Which of 11 crystals of three elements has a band gap of 5.4 eV, within 0.2 eV? We answer this by calculating the band gap of one candidate after another with SCAN in GPAW. Prior to these calculations, the structures were relaxed with r2SCAN.

The mean atomic mass of each candidate is already known and is listed below.

```
candidate         mean atomic mass (u)
Cs2GeCl6 (Fm-3m)                  61.2
SiGeO4 (I-4)                      27.5
VCu3S4 (P-43m)                    46.2
ZrSi3O8 (Fmm2)                    25.3
InGeB (P6_3/mmc)                  66.1
HfTiO4 (P2_1/m)                   48.4
NaCu4S4 (P-3m1)                   45.0
CuAu2Sn3 (C2/m)                  135.6
Cu2TeS (I-42d)                    71.7
Zn3CdSe4 (P-4m2)                  78.1
Al3AsP2 (I-4m2)                   36.3
```

Earlier results for crystals of three elements link a higher mean atomic mass to a smaller band gap in most cases, and the candidates are chosen accordingly.

1. For HfTiO4, the first candidate, the band gap comes out as 3.4 eV.
2. Being below the target, the result calls for a lower mean atomic mass. The next candidate, ZrSi3O8 at 25.3 u, gives 5.4 eV.

It is the crystal that was looked for, and the search ends here.